Finding the pressure that gives BaTiO3 (cubic perovskite) a prescribed volume per atom

The volume per atom of BaTiO3 (cubic perovskite) is to be brought to 12.763 Å³, with a tolerance of 0.020 Å³, by varying the pressure. All values are obtained from PBE calculations in Quantum ESPRESSO. Calculations can be carried out at the following settings only: 0, 1.5, 3 and 4.5 GPa.

A starting value of 12.997 Å³ is obtained at 0 GPa. It is known that pressure lowers the volume per atom. With the current value too high, the setting is therefore moved to 1.5 GPa, and 12.880 Å³ is obtained. Drawing a straight line through the two most recent results places the target at about 3.0 GPa. The calculation is carried out at 3 GPa, the setting closest to this, giving 12.769 Å³. This value is accepted, as it lies within the tolerance of the target.